# Finding the pressure that gives Si5Ge2C3 (I-4m2) the wanted change in volume per atom

At which pressure does the change in volume per atom of Si5Ge2C3 (I-4m2) reach -2.2 %, within 0.1 %? We answer this with PBE calculations in VASP. The workflow accepts only 1.5, 3, 4.5 and 6 GPa as settings, so the answer has to come from this list.

We begin with 4.5 GPa, which gives -3.2 %. The value is too low. With only one run we cannot tell the direction, so a second run at 3 GPa follows and gives -2.2 %. That is within the tolerance, so no further runs are needed.